This search looks among 10 crystals that contain iron for one with a Debye temperature of 269.25 K, within 10.00 K. Candidates are calculated one by one with PBEsol in VASP 6.6.1.

Earlier calculations give the mean nearest-neighbour distance of each candidate. The table lists these values.

```
candidate             mean nearest-neighbour distance (Å)
Zr2Fe (I4/mcm)                                       2.67
BeFeCoSi (F-43m)                                     2.30
VFe (CsCl type)                                      2.46
Fe2CoRh (Heusler)                                    2.50
FeRu (CsCl type)                                     2.52
NbFeP (half-Heusler)                                 2.38
FeCo2Pt (Pmmm)                                       2.47
Sr2HfFeO6 (Fm-3m)                                    2.06
FeW3 (Fm-3m)                                         2.67
Fe3Sb (Cu3Au type)                                   2.66
```

Among crystals that contain iron, a larger mean nearest-neighbour distance mostly goes with a lower Debye temperature. This follows from earlier results and guides the search. The first candidate is Fe2CoRh. Its Debye temperature comes out at 414.38 K. The result is above the target. The next choice is Zr2Fe, with a larger mean nearest-neighbour distance of 2.67 Å. It gives 267.69 K. This crystal is the one we looked for. The search ends here.